At which thickness of a film with (111) faces does the work function of Al3Co (Cu3Au type) come to 4.269 eV, within 0.001 eV? I used PBE calculations in VASP to find out. The crystal structures come from an earlier relaxation with PBEsol. I can only run the calculation at the following settings: 6.5, 8.7, 10.9 and 13 Å.

I started at 8.7 Å, which gives 4.274 eV. That is too high, and one run does not show which way to go, so I made a second run at 13 Å. It gives 4.269 eV. I accepted this value, since it lies within the tolerance, and made no further runs.